Which share of N replaced by C gives TaVN2 (Pmm2) a lattice parameter b of 2.943 Å, to within 0.001 Å? We find out by calculating with MACE-MPA-0 in MACE. The runs are limited to 0, 25, 50, 75 and 100 %, and nothing in between.

We start at 25 % and get 2.902 Å. We need a higher value but can't tell the direction from one run, so we check 0 %. It gives 2.865 Å. A straight line through the last two runs hits the target at about 53 %. The nearest setting we can use is 50 %, and it gives 2.912 Å. The linear estimate from the last two runs puts the target at about 83 %. So we go to 75 %, the nearest setting we have, which gives 2.943 Å. That is within the tolerance, so we stop here after four runs.

Here are all the runs we just went through, in the order we made them.

```
share replaced (%)  b (Å)
25                  2.902
0                   2.865
50                  2.912
75                  2.943
```